For Ga4P3N (Cm), the mean nearest-neighbour distance depends on the biaxial strain in the (010) plane. The search seeks a mean nearest-neighbour distance of 2.2204 Å, within 0.0030 Å. The calculations use SevenNet 0.13.0 with SevenNet-l3i5. The possible settings are -1.2, 0, +1.2 and +2.4 %. Values between them were not calculated.

The first run is made at 0 %. The result is 2.1999 Å. The result so far was too low. Since stretching a crystal usually moves its atoms apart, the next run used +2.4 %. It gave 2.2256 Å. The runs at 0 % and +2.4 % enclose the target. The next run, at +1.2 %, gives 2.2125 Å. The search ended without a suitable setting. The settings +1.2 % and +2.4 % are neighbours, and the target lies between their results. Neither result is within the tolerance. The closest is +2.4 %, with 2.2256 Å. Linear interpolation places the target of 2.2204 Å at about +1.9 %.

A full list of the runs follows. The table keeps the order in which they were made.

\begin{tabular}{lr}
\hline
strain (\%) & mean nearest-neighbour distance (Å) \\
\hline
0 & 2.1999 \\
2.4 & 2.2256 \\
1.2 & 2.2125 \\
\hline
\end{tabular}